**Finding the biaxial strain in the (10-10) plane that gives HgS (P3_221) a chosen band gap**

We want to find the biaxial strain in the (10-10) plane at which HgS (P3_221) has a band gap of 1.859 eV, give or take 0.009 eV. To do so, we run calculations with G0W0@PBE in ABINIT. These calculations start from structures that had already been relaxed, using PBE+D3(BJ) rather than the method applied here. The calculations can only be carried out at a fixed set of settings, namely -2.25, -1.5, -0.75 and 0 %.

A first calculation at 0 % yields 1.985 eV.

The first run already used a setting at one end of the available range, and its result came out too high. That leaves only settings on one side to try, so the next run uses −1.5 %. It gives 1.865 eV.

The value now falls within the accepted range around the target, so the search is complete after two runs.